## Finding the thickness of a film with (11-20) faces that gives YScAlN3 (P3m1) the wanted ionisation energy

Calculations with PBE in VASP 6.6.1 were used to determine the thickness of a film with (11-20) faces for which YScAlN3 (P3m1) reaches an ionisation energy of 3.309 eV, within 0.010 eV. All structures were relaxed with LDA before these calculations. Calculations are available only at 4.7, 6.3, 7.9 and 9.5 Å, so the answer is limited to these settings.

We started at 7.9 Å, which gives 3.102 eV. That falls short of the target. To learn which way to move, we ran a second calculation at 9.5 Å, with a result of 3.101 eV. The value moved away from the target, and the next run was therefore at 6.3 Å, on the opposite side. It gives 3.303 eV. This is within the tolerance, which ends the search after three runs.